I look for a minimum optical phonon frequency of 59.6 cm⁻¹, within 4.0 cm⁻¹, among 14 crystals of space group P3m1. The calculations are done with r2SCAN in the unnamed plane-wave code, one crystal at a time. I start from the bulk modulus of the candidates, which is known from earlier calculations:

```
candidate,bulk modulus (GPa)
AgPt2Ru,218.90
MgZn2Te3,44.69
MgZnSe2,56.10
GaIn2As2P,63.94
HfAl2W3C2,203.87
Ge5Sn7,50.80
Al3AsPN,99.34
Hg3TeS2,49.63
GaIn2SbAs2,54.70
ZnCdHgTe3,42.60
Ta2WCN2,368.47
HfWN,262.04
HfMoSi,151.29
Al3CoRh,154.74
```

Earlier results tell me that, for crystals of space group P3m1, the minimum optical phonon frequency mostly follows the bulk modulus. This guides which candidate I try next.

My first choice is Al3AsPN, with a result of 80.5 cm⁻¹. That is too high, so I turn to a crystal with a lower bulk modulus: MgZnSe2, at 56.10 GPa. It gives 55.9 cm⁻¹. The result lies within the tolerance of the target, which makes this the crystal I wanted.